This search asks which of 13 crystals of space group P-4m2 reaches a Debye temperature of 290.33 K, with a tolerance of 9.00 K. The calculations use PBEsol in GPAW and treat the candidates one by one.

The table below gives the mean atomic mass of each candidate, a value we already know before the search begins.

| candidate | mean atomic mass (u) |
|---|---|
| Mg2SeS | 39.91 |
| CsKCdSe2 | 88.47 |
| Ga2AsP | 61.34 |
| In3AgAs2Te2 | 107.17 |
| MgHgS2 | 72.25 |
| SiSnC2 | 42.70 |
| Zn2SeS | 60.45 |
| HgCdTe2 | 142.05 |
| Cu2BrCl | 60.61 |
| AlInAs2 | 72.91 |
| In3AgP2Te2 | 96.18 |
| Al2SbP | 51.67 |
| ZnCdSe2 | 83.93 |

Earlier work on crystals of space group P-4m2 shows a trend that helps here, since a higher mean atomic mass tends to come with a lower Debye temperature. Following this trend, we can pick the next candidate more sensibly.

To get started, we calculate In3AgAs2Te2 and obtain 191.73 K. Since the result is too low, the next candidate should have a lower mean atomic mass. CsKCdSe2, at 88.47 u, gives 146.07 K. For CsKCdSe2 the rule of thumb fails, since the value moved away from the target. We keep in mind that the mean atomic mass is not all that counts and continue. To bring the value up toward the target, we pick a crystal with a lower mean atomic mass, namely Zn2SeS with 60.45 u. It yields 309.19 K. From a linear estimate based on the last two results, the target lies at a mean atomic mass of about 63.69 u. Among those left, Ga2AsP is nearest (61.34 u) and gives 371.09 K. The rule of thumb did not work for Ga2AsP, whose result lies further from the target. The mean atomic mass is evidently not the whole story, and we keep searching. Since the result is too high, the next candidate should have a higher mean atomic mass. AlInAs2, at 72.91 u, gives 294.28 K. At 294.28 K, AlInAs2 meets the target, and we reached it after five runs.